The task is to find the pressure at which LiZnAs (half-Heusler) has a mean nearest-neighbour distance of 2.5085 Å, to within 0.0030 Å. The mean nearest-neighbour distance is calculated with PBEsol in VASP. We are restricted to runs at 0, 1.5, 3, 4.5 and 6 GPa.

We start at 4.5 GPa. The result is 2.4929 Å. The value so far is too low. Since pressure usually brings the atoms closer together, the next setting to try is 3 GPa, which gives 2.5093 Å. Since this value lies within the tolerance, no further run is needed.